**Finding a target formation energy among crystals of space group Pm**

This page records a search among 15 crystals of space group Pm for a formation energy of -1.32 eV/atom, within 0.07 eV/atom. Each candidate is calculated in turn with rVV10 in VASP.

Values of volume per atom, known for each candidate from previous calculations, are summarised in the following table.

| candidate | volume per atom (Å³) |
|---|---|
| Ti3WSi4 | 14.76 |
| Ge4Te2SeS | 27.14 |
| GePb3Se4 | 30.99 |
| Ge4TeSe2S | 25.80 |
| ZrMo3Te8 | 27.39 |
| Ge4Se3S | 24.40 |
| Ti2PdPtSi4 | 16.04 |
| WMo3O12 | 12.86 |
| NbSO | 17.09 |
| HfMoTe4 | 29.12 |
| MgGeSn2O4 | 17.50 |
| Ge2SnPbSe4 | 27.37 |
| Nb2SO3 | 15.13 |
| Ge4TeSeS2 | 25.03 |
| Sn4TeSeS2 | 29.18 |

Earlier results for crystals of space group Pm show that those with a larger volume per atom mostly have a higher formation energy. This was used to guide the choice of candidates. The search is started with Ge4Te2SeS. Its formation energy is found to be -0.18 eV/atom. With the result above the target, MgGeSn2O4 is calculated next, as its volume per atom of 17.50 Å³ is smaller. This yields -1.65 eV/atom. Since the value is too low, a larger volume per atom is looked for. Ge4Se3S (24.40 Å³) is chosen and gives -0.30 eV/atom. Search outcome: no match. According to the guiding rule and the values computed so far, the wanted crystal should have a volume per atom in the range 17.50 Å³ to 24.40 Å³. No candidate left untested falls within this range. The closest value, -1.65 eV/atom, was given by MgGeSn2O4.